**Which of the crystals that contain ruthenium has the formation energy I was after**

Which of 12 crystals that contain ruthenium has a formation energy of -1.90 eV/atom, within 0.07 eV/atom? I worked through them one at a time with PBE calculations in SIESTA. I started from the mean atomic mass, which is known for all candidates:

```
candidate          mean atomic mass (u)
CoNi2Ru (Cc)                         69
RuWO4 (P-42_1m)                      58
Ru3WO8 (P2/m)                        51
TiRu (CsCl type)                     74
Zn4CuRu (P6/mmm)                     71
CoNiRu2Si8 (P2/m)                    45
NbRuO4 (P2_1/c)                      43
NiRu4Si10 (I4/m)                     50
FeRu2Sn (Heusler)                    94
NbRu (R-3m)                          97
Ti2PdRuGe4 (Pm)                      74
CaHfRu4Ge4 (C2/m)                    91
```

In earlier results for crystals that contain ruthenium, the ones with a higher mean atomic mass mostly had a higher formation energy, which is what I used here. First I calculated TiRu and got -0.76 eV/atom. Since the value is too high, the next choice is NbRuO4, whose mean atomic mass is lower at 43 u. The result is -1.92 eV/atom. This is the one, and the search ends here.